The task is to find the biaxial strain in the (100) plane at which the volume per atom of Zn2CdS3 (Imm2) reaches 21.423 Å³, within 0.020 Å³. We answer this with PBEsol calculations in CP2K 2026.2. The workflow can run calculations only at -0.5, 0, +0.5 and +1 %.

The search begins with a run at 0 %, which gives 21.173 Å³.

The current value is too low. Since stretching a crystal usually gives it more volume, the next setting has to lie on the side that corrects this, which is +1 %. It gives 21.428 Å³.

With that, the target is reached within the tolerance and the workflow stops.